At what pressure does Al6Cu2Ru (I4/mmm) reach a volume per atom of 16.45 Å³, to within 0.05 Å³? Calculations with vdW-DF-cx in SIESTA can settle this. You can't pick an arbitrary value here. Runs are possible only at 0, 1.5, 3 and 4.5 GPa.

The run at 0 GPa is the starting point, and it yields 16.56 Å³.
At this point the result is too high. The physics helps here: pressure lowers the volume per atom. So 1.5 GPa is the sensible next step, and it returns 16.33 Å³.
No setting hits the target. The neighbouring settings 0 GPa and 1.5 GPa give results on either side of 16.45 Å³, but neither is within the tolerance. The closer one is 0 GPa, with 16.56 Å³. A straight line between the two results reaches 16.45 Å³ at about 0.7 GPa.